**Exercise: tuning the uniaxial stress of TaWCN (R3m) through the strain along [0001] under uniaxial stress**

Exercise: find the strain along [0001] under uniaxial stress for which the uniaxial stress of TaWCN (R3m) equals 4.34 GPa to within 0.90 GPa. We use PBEsol, as implemented in VASP. Only the settings -3, -1.5, +1.5 and +3 % are available for the calculations.

A first calculation at +3 % yields 8.96 GPa. We have a value that is too high. It is known that more stretching needs more tensile stress. That points the search toward +1.5 %. With +1.5 % we obtain 4.62 GPa. The result agrees with the target 4.34 GPa within the tolerance. We stop after two runs.